The question now is which of 15 crystals that contain phosphorus has a Debye temperature of 570.0 K, to within 10.0 K. I calculate the Debye temperature with r2SCAN in the unnamed plane-wave code, one candidate at a time. The table below lists the volume per atom of every candidate, taken from earlier calculations.

```
candidate        structure  volume per atom (Å³)
AlTlAsP               Pmm2                  25.0
Al5AsP3N              Imm2                  18.4
GaIn3Sb2P2            Cmm2                  28.7
Ga2InP3             P6_3mc                  22.0
La5As4P               Immm                  29.4
Ga3InAs2P2              Pm                  22.8
AlP            zinc blende                  20.6
Ga6Sb3As2P            P3m1                  25.3
BaCd2P2              P-3m1                  25.7
In4SbAsP2             Amm2                  28.7
CdP4                P2_1/c                  20.7
Mo2SiP               P-6m2                  14.6
Al3In3Sb2AsP3         Pmm2                  26.1
Ga2AsP              Pmn2_1                  21.4
InP              rock salt                  20.7
```

Among crystals that contain phosphorus, a larger volume per atom has mostly gone with a lower Debye temperature in earlier results, so I let that steer the search.

The first candidate is Al5AsP3N. It gives 554.5 K.

The value falls short, so I look for a smaller volume per atom and pick Mo2SiP, at 14.6 Å³. Its result is 575.3 K.

The result lies within the tolerance of the target, which makes this the crystal I wanted.